The lattice parameter a of Ag2O (Pn-3m) depends on the pressure. We look for the setting that gives 4.61 Å, within 0.01 Å. Each run uses r2SCAN in GPAW. We restrict the search to the settings we can compute, which are 0, 3, 6 and 12 GPa.

We begin with 0 GPa. This gives 4.76 Å.

Here pressure usually shortens the lattice parameters. Our result is too high, so 6 GPa is the sensible next step. It yields 4.66 Å.

The change helps, but too little. The next run goes further, to 12 GPa, and yields 4.59 Å.

No setting meets the target of 4.61 Å. The settings 6 GPa and 12 GPa are neighbours, and the target lies between their results. Neither result falls within the tolerance. The closest is 12 GPa, with 4.59 Å. A straight line between the two results reaches 4.61 Å at about 10.3 GPa.

Each run from the steps above has one row in the table. The rows follow the order of the runs.

| pressure (GPa) | a (Å) |
|---|---|
| 0 | 4.76 |
| 6 | 4.66 |
| 12 | 4.59 |